The aim here is to find the biaxial strain in the (0001) plane at which the minimum direct gap of AlInSn2O6 (R3) reaches 1.653 eV, within 0.008 eV. The calculations use LDA in SIESTA 5.4.2. The crystal structures had been relaxed with PBEsol before these calculations. The settings available for the runs were -1, -0.5, 0, +0.5 and +1 %, and no others.

The first run, at +0.5 %, gives 1.531 eV. This is too low, but a single point does not show the direction, so we make a second run at +1 %. The result is 1.491 eV. A straight line through the last two runs reaches the target at about −1.03 %. The nearest available setting is −1 %, which gives 1.655 eV. The result is within the tolerance, so the search is complete after three runs in total.